## Searching over the pressure for a target minimum direct gap in MgHgH3F (Amm2)

In this example we ask at which pressure the minimum direct gap of MgHgH3F (Amm2) reaches 1.83 eV, within 0.02 eV. We answer the question with calculations using HSEsol in the unnamed plane-wave code. The geometry of each crystal was fixed in advance by a relaxation with PBEsol. It should be kept in mind that runs are possible at 0, 2, 4 and 8 GPa and at no other settings.

A first calculation is made at 0 GPa. The result is 1.47 eV. With the first run at an end of the range and its result too low, the remaining candidates lie on one side. 2 GPa is run next and gives 1.58 eV. A straight line through the last two results reaches the target at about 6.5 GPa. The nearest available setting is 8 GPa, which gives 1.83 eV. This lies within the tolerance, and we stop the search at this point.